The goal was to find, among 8 crystals of space group Pa-3, a crystal with a minimum direct gap of 1.86 eV, give or take 0.05 eV. Candidates were calculated one by one with LDA in GPAW.

Earlier calculations had already given the formation energy of each candidate, as listed below.

```
candidate  formation energy (eV/atom)
RuS2                            −0.86
InHO2                           −1.69
MgSe2                           −0.86
FeS2                            −0.92
ZnSe2                           −0.34
AlN                             −1.29
PtAs2                           −0.55
GeO2                            −1.85
```

Earlier results for crystals of space group Pa-3 showed that those with a higher formation energy mostly had a smaller minimum direct gap, and this guided the choice.

The calculation for RuS2, the first candidate, gave 0.71 eV. Since the value was below the target, InHO2 was tried next, with a lower formation energy of −1.69 eV/atom. The result was 1.86 eV. This was the crystal in question, since its value lay within the tolerance of the target.